**Finding the thickness of a film with (0001) faces at which LiNbO3 (R-3) reaches a target electron affinity**

Finding the thickness of a film with (0001) faces at which the electron affinity of LiNbO3 (R-3) is 2.75 eV, within 0.01 eV, took several PBEsol calculations in VASP 6.6.1, which I describe below. Runs are possible only at 4.7, 9.5, 14.2 and 18.9 Å, so that is the set of settings to choose from.

My starting point was 4.7 Å, and the result there was 2.58 eV.

Since the starting run sat at the extreme end of the range and its result was already too low, the search could only move the other way. I tried 14.2 Å next and got 2.78 eV.

I then tried 9.5 Å, between 4.7 Å and 14.2 Å, since the target lies between the results at those two settings. The result was 2.75 eV.

Since this lies within the tolerance, the search was complete after three runs.